**Picking out one of the crystals that contain antimony by its transverse speed of sound**

Goal: find a crystal among 12 crystals that contain antimony with a transverse speed of sound of 2.08 km/s ± 0.05 km/s. Each candidate gets its own PET-OMat-S run in UPET. From earlier calculations, the mean nearest-neighbour distance of each candidate is already known:

```
candidate     structure  mean nearest-neighbour distance (Å)
Al4In4Sb5As3       P3m1                                 2.68
Al6Sb5P              Pm                                 2.59
Ga2In2Sb3As        Pmm2                                 2.69
AlGa5Sb4As2          Cm                                 2.58
CsBaSb4              Pm                                 3.18
Ga7Sb2As2P3         R3m                                 2.46
Na3SbSe2S2         Fmm2                                 2.62
FeNi6Sb          P4/mmm                                 2.51
BaMg2PbSb          Pmm2                                 3.09
Al5Sb3AsP            Cm                                 2.52
AlGa2SbAs2        I-4m2                                 2.53
LaAgSb2          P4/nmm                                 3.06
```

Past results on crystals that contain antimony point one way. A larger mean nearest-neighbour distance usually comes with a lower transverse speed of sound, and that helps decide what to try.

The first run is for FeNi6Sb: 2.84 km/s.

Too high. Going to a larger mean nearest-neighbour distance, I picked Ga2In2Sb3As (2.69 Å), which gives 2.06 km/s.

This crystal fits the target of 2.08 km/s. The search ends here.